Picking one of the crystals that contain aluminium by its band gap

The search runs over 9 crystals that contain aluminium. The target band gap is 6.8 eV, within 0.1 eV. One candidate at a time gets a PBE0 calculation in the unnamed code.

Each candidate comes with a known mean atomic mass. The table shows these values.

```
candidate	mean atomic mass (u)
GaAlAs2 (R3m)	61.64
Al2SbP (P-4m2)	51.67
Al2SbP (Pmc2_1)	51.67
CdAl2O4 (spinel)	32.91
AlAs (wurtzite)	50.95
Al2O3 (R3m)	20.39
AlP (wurtzite)	28.98
Al2GaP3 (P3m1)	36.10
LaAlO3 (R-3c)	42.78
```

Earlier results for crystals that contain aluminium show a trend. Those with a higher mean atomic mass mostly have a smaller band gap. We use this to guide the choice.

The first candidate is Al2SbP (Pmc2_1). Its band gap comes out at 2.1 eV. The result is too low, so the next mean atomic mass should be lower. AlP has 28.98 u. It gives 3.4 eV. The value is below the target. Next comes a crystal with a lower mean atomic mass: Al2O3, at 20.39 u. Its result is 6.8 eV. That result falls inside the tolerance. The search ends here with this crystal, after three runs.